Task: find the pressure at which the volume per atom of LaLuAl2O6 (P4/mmm) reaches 10.27 Å³, within 0.01 Å³. Calculations with PET-OMat-S in UPET. Runs are available only at 0, 1.5, 3 and 4.5 GPa.

Initial setting 0 GPa, result 10.50 Å³. 1.5 GPa was chosen next because pressure lowers the volume per atom and the value so far is too high. It gives 10.43 Å³. A line through the last two results gives about 4.9 GPa. Nearest setting is 4.5 GPa, result 10.28 Å³. That meets the tolerance. No further runs needed.

For reference, the runs in the order performed:

```
pressure (GPa)  volume per atom (Å³)
0                              10.50
1.5                            10.43
4.5                            10.28
```